### Tuning the strain normal to the plane of TiMoN2 (Cc) by biaxial strain in the (100) plane

The aim was to find the biaxial strain in the (100) plane at which TiMoN2 (Cc) attained a strain normal to the plane of 1.293 % within 0.100 %. Calculations were performed with PET-OMat-S in UPET. Only the settings -1.5, -0.75, +0.75 and +1.5 % were available for the calculations.

The search began at +1.5 %, which gave -1.305 %. The value obtained so far was too low. Since a crystal that is stretched in a plane usually gets thinner across it, the search moved to +0.75 %, which gave -0.682 %. A linear estimate based on the last two runs gave about -1.63 %, and the next calculation was made at the nearest setting, -1.5 %. It gave 1.352 %. This met the target of 1.293 % within the tolerance, completing the search after three runs.

The following table records every run described above, in chronological order.

```json
[
  {"strain (%)": 1.5, "normal strain (%)": -1.305},
  {"strain (%)": 0.75, "normal strain (%)": -0.682},
  {"strain (%)": -1.5, "normal strain (%)": 1.352}
]
```